For ZnBeS2 (P3m1), we look for the strain along [0001] under uniaxial stress that gives a uniaxial stress of -1.8 GPa within 0.4 GPa. The uniaxial stress is calculated with LDA, using GPAW. Runs can be done at -2, -1, +1 and +2 %, and at no other setting.

We start at +2 %. The result is 3.6 GPa. At this point the result is too high. It is known that more stretching needs more tensile stress. Applying this, the next setting is -1 %, and the run gives -1.8 GPa. This is within the tolerance, so the search ends.